Biaxial strain in the (001) plane needed to reach a target volume per atom in GaAs (zinc blende)

Using GFN1-xTB in tblite 0.8.0, we determine at which biaxial strain in the (001) plane the volume per atom of GaAs (zinc blende) comes to 23.69 Å³, within 0.05 Å³. For this question, results exist at -1.5, 0, +1.5 and +3 % only.

At 0 %, the starting point, the result is 24.09 Å³. The value so far is too high. Since stretching a crystal usually gives it more volume, the next setting to try is -1.5 %, which gives 23.72 Å³. This is within the tolerance, so the search ends here.